The biaxial strain in the (0001) plane required for a given band gap of Mo2TeSe3 (P3m1)

The band gap of Mo2TeSe3 (P3m1) depends on the biaxial strain in the (0001) plane. The setting at which it reaches 0.63 eV, within 0.01 eV, is located here by calculations with PBE+D3(BJ) in the unnamed plane-wave code. It should be understood that results can be obtained solely at -1.5, -0.75, 0, +0.75 and +1.5 %.

The first run, at 0 %, gives 0.57 eV. The value falls short of the target. One run alone does not indicate the direction of change, so a further run follows at +1.5 %, giving 0.52 eV.

A linear estimate from the last two results places the target near -1.80 %. The run is therefore made at -1.5 %, the closest setting available, and yields 0.62 eV. The result is thus close enough to the target, and the search is complete after three runs.

The runs described above are listed below in the order in which they were carried out.

| strain (%) | band gap (eV) |
|---|---|
| 0 | 0.57 |
| 1.5 | 0.52 |
| -1.5 | 0.62 |